Search over biaxial strain in the plane normal to [001] for a target volume per atom of AlN (wurtzite)

The volume per atom of AlN (wurtzite) was to be brought to 11.10 Å³, within 0.04 Å³, by choice of the biaxial strain in the plane normal to [001]. The runs used PBE in the unnamed code. No runs were possible between or beyond the listed settings, which were -2.24, -1.14, 0, +0.66, +2.26 and +3.07 %.

The search began at -1.14 %, which gave 10.47 Å³. The value so far was too low. Since stretching a crystal usually gives it more volume, the next run used +2.26 %, which gave 10.98 Å³. From the last two runs, a linear estimate pointed to about +3.06 %. At +3.07 %, the nearest setting available, the result was 11.10 Å³. With this the target was reached within the tolerance. The search took three runs in total.